**Setting the biaxial strain in the (0001) plane for a target volume per atom in TaW3Se4S4 (P3m1)**

Which biaxial strain in the (0001) plane brings the volume per atom of TaW3Se4S4 (P3m1) to 19.5 Å³, give or take 0.1 Å³? Runs with PBE+D3(BJ) in VASP 6.6.1 settle it. The available runs cover -0.8, 0, +0.8 and +1.6 % and nothing in between.

Starting from 0 %, the calculation gives 18.9 Å³.

It is known that stretching a crystal usually gives it more volume. With the current value too low, the search moves to +1.6 % and obtains 19.5 Å³. The value meets the target of 19.5 Å³ within the tolerance. The search is complete after two runs.